Which of these 9 crystals with the antifluorite structure has a minimum optical phonon frequency of 186 cm⁻¹, to within 5 cm⁻¹? We find out by calculating candidates one after another with optB86b-vdW in VASP 6.6.1. Each candidate's mean atomic mass is known beforehand and is listed here.

| candidate | mean atomic mass (u) |
|---|---|
| Co2P | 50 |
| Ni2Si | 48 |
| Pt2Si | 139 |
| Pd2Si | 80 |
| Ru2P | 78 |
| Li2Sn | 44 |
| In2Sn | 116 |
| Ir2P | 138 |
| Mg2Sn | 56 |

Among crystals with the antifluorite structure, those with a higher mean atomic mass mostly have a lower minimum optical phonon frequency, judging by earlier results. That shapes which candidate we try.

The first candidate is Co2P, and its minimum optical phonon frequency comes out at 304 cm⁻¹. Above target, so on to In2Sn, where the mean atomic mass is higher (116 u). It gives 89 cm⁻¹. A linear estimate from the last two points lands at about 86 u for mean atomic mass. The closest remaining candidate is Pd2Si (80 u), which gives 186 cm⁻¹. So this is the one, and the search ends here.